We want the strain along [100] under uniaxial stress at which the uniaxial stress of NiPtRu2 (P4/mmm) reaches 6.97 GPa, within 0.70 GPa, and we find it with PBEsol calculations in VASP 6.6.1. Here the calculations cover -2.4, -1.2, +1.2 and +2.4 % and no other settings.

We start at −1.2 % and get −3.61 GPa. Right now we are too low. Here the physics helps: more stretching needs more tensile stress. That points us to +1.2 %, which gives 3.64 GPa. A straight line through the last two runs hits the target at about +2.3 %. The nearest setting we can use is +2.4 %, and it gives 7.24 GPa. That is within the tolerance, so we stop here after three runs.